Among 9 crystals of space group P6_3/mmc that contain arsenic, the goal is an elastic constant C12 of 90.78 GPa, within 4.00 GPa. Candidates are calculated individually with PBEsol using VASP 6.6.1.

Here is the formation energy for each candidate, taken from earlier calculations:

```
candidate	formation energy (eV/atom)
Nb2SiAs	-0.512
CaAgAs	-0.760
KHgAs	-0.361
Nb2AsC	-0.750
CeIrAs	-0.983
Nb2BAs	-0.758
K3As	-0.321
SrAl2As2	-0.650
BaAuAs	-0.951
```

For crystals of space group P6_3/mmc that contain arsenic, earlier results show that those with a higher formation energy mostly have a lower elastic constant C12. That helps decide which candidate to try next.

Starting with Nb2BAs, the calculated elastic constant C12 is 124.01 GPa.

The value is above the target. A crystal with a higher formation energy is needed, so I took SrAl2As2 (formation energy of -0.650 eV/atom), and it gives 33.66 GPa.

A linear estimate based on the last two results points to a formation energy of around -0.718 eV/atom. I took Nb2AsC, whose formation energy of -0.750 eV/atom is closest, and got 116.07 GPa.

At this point there is nothing left to try. The rule we used, together with the values already in hand, puts the formation energy of the wanted crystal between -0.750 eV/atom and -0.650 eV/atom, with 90.78 GPa as the aim. None of the untried candidates has a value in that range. For reference, Nb2AsC came closest at 116.07 GPa.